Among 10 crystals that contain sodium, one with a minimum direct gap of 4.358 eV within 0.200 eV is sought. Candidates are calculated one after another using HSEsol in VASP. The crystal structures were relaxed beforehand with PBEsol.

The mean atomic mass of each candidate is already known and is listed below.

```
candidate	mean atomic mass (u)
NaScSi2O6 (C2/c)	22
NaHO (R3m)	13
NaNb2HO6 (R3)	31
Na3As (P6_3/mmc)	36
Na2Si2O5 (I4_1/a)	20
Na2NbSbO6 (P4/mmm)	36
CsNa2CuTe2 (P4mm)	83
KNaNb2O6 (R3)	34
NaLaTi2O6 (Amm2)	35
Na3Sb (P6_3/mmc)	48
```

In earlier work on crystals that contain sodium, crystals with a higher mean atomic mass were mostly found to have a smaller minimum direct gap. The search uses this tendency to select candidates.

The initial calculation, for CsNa2CuTe2, yields 1.337 eV. This is too low, so a crystal with a lower mean atomic mass is taken next: Na3Sb, whose mean atomic mass is 48 u. It gives 1.039 eV. Against the expected trend, Na3Sb gives a result further from the target. The mean atomic mass is evidently not the only factor, and the search goes on. As the result falls short of the target, the next candidate has a lower mean atomic mass. This is Na2Si2O5, at 20 u, which gives 5.788 eV. Following a straight line through the two most recent results leads to a mean atomic mass near 28 u. The next candidate is therefore NaNb2HO6, at 31 u, giving 4.298 eV. The result matches the target of 4.358 eV within the tolerance, so this is the crystal that was looked for.